# A screen of crystals of space group I4/mmm that contain tellurium by volume per atom

This part of the data set asks which of 10 crystals of space group I4/mmm that contain tellurium has a volume per atom of 30.81 Å³, within 0.30 Å³. The volume per atom is calculated for one candidate at a time with PET-MAD-S 1.6 in UPET 0.3.1. For every candidate, the mean atomic mass is already known. It is given in the following table.

```
candidate    mean atomic mass (u)
SnPb3Te2Se2                144.18
ZnCdSn6Te8                 119.43
Sn5Te3S2                   104.05
Ge5Te4S                     90.56
MgPb2TeSe2                 120.71
Na4MgTe2Cl2                 49.15
ZnPb2Te3                   143.76
Sn4PbTe5                   132.00
TeSe                       103.29
Sn3Te2Se                   115.05
```

Earlier results for crystals of space group I4/mmm that contain tellurium show that those with a higher mean atomic mass mostly have a larger volume per atom. This guides the choice of candidates.

The first candidate is ZnPb2Te3, and its volume per atom comes out as 31.87 Å³.

The last result is too high, so a crystal with a lower mean atomic mass is next: Sn4PbTe5, whose mean atomic mass is 132.00 u. It gives 33.10 Å³.

Sn4PbTe5 did not follow the rule of thumb: its result lies further from the target. The mean atomic mass is therefore not all that matters. The search goes on. To bring the result down, the search picks a crystal with a lower mean atomic mass: Sn5Te3S2 (104.05 u). It gives 29.60 Å³.

By a linear estimate from the last two results, the target corresponds to a mean atomic mass near 113.71 u. The closest remaining candidate is Sn3Te2Se (115.05 u), which yields 30.91 Å³.

It matches the target of 30.81 Å³, so the search ends here.